Aim: among 17 crystals of three elements, find one with a linear thermal expansion coefficient at 300 K of 5.04 ×10⁻⁶/K, within 0.90 ×10⁻⁶/K. Candidates are calculated one by one with PBEsol in Quantum ESPRESSO.

Earlier calculations give the following shear modulus for the candidates.

```
candidate,structure,shear modulus (GPa)
BaWO4,I4_1/a,25
InB3N4,P-43m,151
LiAlAu2,Heusler,39
Y2ZnHg,Heusler,31
Li2AlAg,F-43m,31
NaRhO2,R-3m,70
LiAg2Ge,Heusler,27
Rb6TeSe2,Immm,6
InNi3N,Pm-3m,73
Ti2AlB6,R-3m,219
BeAlNi2,Heusler,56
LiGaO2,R-3m,82
LiAg2Si,Heusler,39
AlGaF6,R-3,52
RbKTe,half-Heusler,6
YCu2Pb,Heusler,31
Al3BP4,P-43m,58
```

The choice of candidate relies on earlier results for crystals of three elements, in which a higher shear modulus mostly came with a smaller linear thermal expansion coefficient at 300 K.

1. For BaWO4, calculated first, the result is 12.14 ×10⁻⁶/K.
2. Since the value is above the target, InNi3N follows, with its higher shear modulus of 73 GPa. It gives 10.96 ×10⁻⁶/K.
3. The result is too high. The next candidate is LiGaO2, with a higher shear modulus of 82 GPa. It gives 14.50 ×10⁻⁶/K.
4. Contrary to the expected trend, LiGaO2 ends up further from the target. The shear modulus does not account for everything. A higher shear modulus should lower the result. Candidate InB3N4 (151 GPa) gives 4.71 ×10⁻⁶/K.

This crystal meets the target within tolerance, found after four runs. End of search.